### The uniaxial stress of Se (P3_121) as a function of strain along [11-20] under uniaxial stress: work so far

The question for Se (P3_121) is at which strain along [11-20] under uniaxial stress its uniaxial stress reaches 0.323 GPa, within 0.040 GPa. We answer it with PBE+D3(BJ) calculations in GPAW. Only the settings -2, -1, +1 and +2 % are available for runs.

At +2 %, the starting point, the result is 0.412 GPa.

Our current value was too high. Physics helps here: more stretching needs more tensile stress. That fixes the side of the next setting, +1 %, and the run there gave 0.222 GPa. The target of 0.323 GPa lies between the results for +1 % and +2 %, which are neighbouring settings, but neither result falls within the tolerance. The closest is +2 %, at 0.412 GPa. A straight line between the two results reaches the target at about +1.5 %.